Selection among sodium-doped crystals by change in volume per atom

Among 11 sodium-doped crystals we look for a crystal whose change in volume per atom is 2.9 % to within 0.1 %. Each candidate is calculated separately with PBEsol, using VASP 6.6.1.

The table below gives the distance to the site's neighbours of every candidate, taken from earlier calculations.

```
candidate  crystal structure                      defect  mean distance to neighbours (Å)
Ba2TaGaO6              Fm-3m  Na-doped, cell of 40 atoms                           2.8405
KNbO3                    R3m  Na-doped, cell of 35 atoms                           2.8189
HfTi2N3                P-3m1  Na-doped, cell of 24 atoms                           2.2554
Mg3CdF8                 Cmcm  Na-doped, cell of 24 atoms                           2.2070
Zr3HfC3N                 R3m  Na-doped, cell of 32 atoms                           2.3973
EuB6                   Pm-3m  Na-doped, cell of 28 atoms                           3.0342
Li2ZnCdF6                 R3  Na-doped, cell of 40 atoms                           2.1452
LiH                rock salt  Na-doped, cell of 54 atoms                           2.1447
SrB6                   Pm-3m  Na-doped, cell of 56 atoms                           3.0649
Mg5ZnO6                 Cmmm  Na-doped, cell of 48 atoms                           2.2254
Zr2V3Fe                 R-3m  Na-doped, cell of 24 atoms                           3.0273
```

For sodium-doped crystals, earlier results suggest that a larger distance to the site's neighbours usually comes with a smaller change in volume per atom, so the choice follows that trend. The calculation for Na-doped Zr2V3Fe, the first candidate, gives a change in volume per atom of 0.0 %. The result is below the target. The next candidate should have a smaller distance to the site's neighbours, and Na-doped HfTi2N3 (distance to the site's neighbours 2.2554 Å) gives -0.6 %. The result for Na-doped HfTi2N3 departs from the expected trend and takes the value away from the target, so the distance to the site's neighbours cannot be all that matters. The search continues. Since the value falls short of the target, we turn to a crystal with a smaller distance to the site's neighbours, Na-doped LiH (2.1447 Å). Its result is 2.9 %. The search ends with Na-doped LiH, which gives 2.9 %, close enough to 2.9 %. This took three runs.